This memo records a search for the strain along [1-100] under uniaxial stress at which GaP (wurtzite) reaches a minimum direct gap of 2.11 eV, give or take 0.01 eV. All runs use G0W0@PBE in VASP 6.6.1. All structures used here had already been relaxed with PBEsol. The settings open to me are 0, +0.5, +1 and +1.5 %. Nothing in between can be run.

Starting point: 0 %, with a result of 2.16 eV. The first run was at the end of the setting range, and its value was too high. With only one direction left, I moved to +1 %, which gave 2.04 eV. A linear estimate from the last two points puts the target near +0.42 %. I ran the closest setting, +0.5 %, and got 2.10 eV. This value is acceptable, and I stopped the search.

All runs from the steps above appear below in chronological order.

```
strain (%),minimum direct gap (eV)
0,2.16
1,2.04
0.5,2.10
```